# Crystals of three elements: screening for a given density

Among 14 crystals of three elements, I wanted one with a density of 6.431 g/cm³, to within 0.300 g/cm³. The density was calculated with PET-OMat-S in UPET for one candidate at a time.

For each candidate the mean atomic mass is already known and given here.

| candidate | structure | mean atomic mass (u) |
|---|---|---|
| Na3TaS4 | I-43m | 47 |
| TaAl10W | P312 | 53 |
| Cd4Te3S | Pm-3m | 108 |
| LiScS2 | R3m | 29 |
| MgSc2N | P6_3/mmc | 32 |
| AgPtW6 | Pm-3 | 176 |
| YGa5N6 | Cm | 43 |
| Si4Ge3C | Amm2 | 43 |
| AlGa7P8 | P3m1 | 48 |
| Fe2Ni3Ru | P4/mmm | 65 |
| Li2NdSm | Heusler | 77 |
| CoAuSn2 | Pmma | 123 |
| Pd4TeS7 | R3 | 65 |
| RuSiS4 | Cmmm | 43 |

The choice follows a trend seen earlier among crystals of three elements, where a higher mean atomic mass mostly goes with a higher density.

For AgPtW6, the first one I calculated, the density is 18.044 g/cm³. Since the result is above the target, I picked Pd4TeS7, with a lower mean atomic mass of 65 u. Its result is 5.777 g/cm³. Since the result is below the target, I picked Li2NdSm, with a higher mean atomic mass of 77 u. Its result is 4.648 g/cm³. For Li2NdSm the value went the wrong way despite its mean atomic mass. The rule of thumb does not hold every time, and I carried on. Since the result is below the target, I picked Cd4Te3S, with a higher mean atomic mass of 108 u. Its result is 6.640 g/cm³. This is the crystal I was looking for, so the search ends here.